### Finding a crystal with a set Debye temperature among crystals that contain arsenic

Goal: find, among 12 crystals that contain arsenic, a crystal whose Debye temperature is 902.7 K give or take 30.0 K. Method: PBEsol, code: VASP, one crystal per run. Before starting, it helps to have the mean nearest-neighbour distance of each candidate at hand. These values come from earlier calculations:

| candidate | structure | mean nearest-neighbour distance (Å) |
|---|---|---|
| B3AsP2 | Pmm2 | 1.974 |
| BSi2As | I-42d | 2.112 |
| BaCd2As2 | P-3m1 | 2.843 |
| Al4As2PN | R3m | 2.222 |
| Mg3GaAs | Pm-3m | 2.694 |
| K2AgAs | Cmcm | 2.954 |
| Al4AsP3 | I-42m | 2.380 |
| Al3In2As3P2 | Imm2 | 2.458 |
| In4As3N | P-43m | 2.386 |
| B7As2P3N2 | Imm2 | 1.857 |
| Y4BiAs3 | Pm-3m | 2.942 |
| Sc2AsSe | R-3m | 2.687 |

Earlier results tell us that for crystals that contain arsenic, the Debye temperature is mostly lower when the mean nearest-neighbour distance is larger. That guides the choice here.

For Mg3GaAs, the first candidate, the Debye temperature is 259.4 K. That is too low, so next we take a crystal with a smaller mean nearest-neighbour distance: B7As2P3N2, whose mean nearest-neighbour distance is 1.857 Å. It gives 935.9 K. A straight line through the last two results puts the target at a mean nearest-neighbour distance of about 1.898 Å. Of the candidates left, B3AsP2 comes nearest (1.974 Å), and it gives 887.4 K. That is within the tolerance, so this is the crystal we were looking for.